The question for La2YAl3O9 (Cmmm) is at which pressure its lattice parameter c reaches 3.722 Å, within 0.003 Å. We are answering it with PBEsol calculations in VASP 6.6.1. For now, the set of settings we can run is limited to 0, 3, 6 and 12 GPa.

The first run, at 0 GPa, gives 3.739 Å. Our current value is too high, and pressure usually shortens the lattice parameters. That tells us which side to search, so the next setting was 6 GPa, giving 3.706 Å. A straight line through the last two runs reaches the target at about 3.1 GPa. The nearest setting we can use is 3 GPa, which gives 3.722 Å. This is close enough to the target of 3.722 Å, and we stop after three runs.